# Density of Ti8CN7 (Cmmm) as a function of biaxial strain in the (001) plane

We search for the biaxial strain in the (001) plane that brings the density of Ti8CN7 (Cmmm) to 5.20 g/cm³ within 0.01 g/cm³, using PET-OMat-S in UPET 0.3.1. The available runs cover 0, +1, +2 and +3 % and no settings in between.

The search begins at 0 %, which gives 5.28 g/cm³. The current result is too high, and stretching a crystal usually lowers its density. The search therefore tries +1 % next and obtains 5.20 g/cm³. That result meets the tolerance, and the search ends after two runs.